### On the strain along [100] under uniaxial stress at which Fe4CoPt5 (P4/mmm) attains a set density

The search concerns Fe4CoPt5 (P4/mmm): which strain along [100] under uniaxial stress gives a density of 15.748 g/cm³, within 0.010 g/cm³? It is carried out with PBEsol in the unnamed code. Runs are restricted to the settings -2.25, -1.5, -0.75 and 0 %.

A first run at 0 % gives 15.665 g/cm³. So far the result is too low. It is known that stretching a crystal usually lowers its density. The next setting was therefore -0.75 %, which gave 15.725 g/cm³. Not far enough yet. Continuing in the same direction, the run at -1.5 % gives 15.787 g/cm³. A target of 15.748 g/cm³ falls between the results of the adjacent settings -1.5 % and -0.75 %. Both miss the tolerance. The best available is -0.75 %, at 15.725 g/cm³. The target is reached at about -1.03 % on a straight line between the two results.